Goal: the strain along [1-100] under uniaxial stress that brings the mean nearest-neighbour distance of AlBP2 (P3m1) to 2.078 Å, within 0.001 Å. Each run is a calculation with r2SCAN in VASP 6.6.1. Runs are possible only at the following settings: -3, -1.5, 0, +1.5 and +3 %.

The run at -3 % comes out at 2.069 Å. The value so far is too low. Since stretching a crystal usually moves its atoms apart, the next run moves to 0 %, which gives 2.088 Å.

A straight line through the last two runs reaches the target at about -1.6 %. The nearest available setting is -1.5 %, which gives 2.078 Å. This meets the target of 2.078 Å within the tolerance, which ends the search.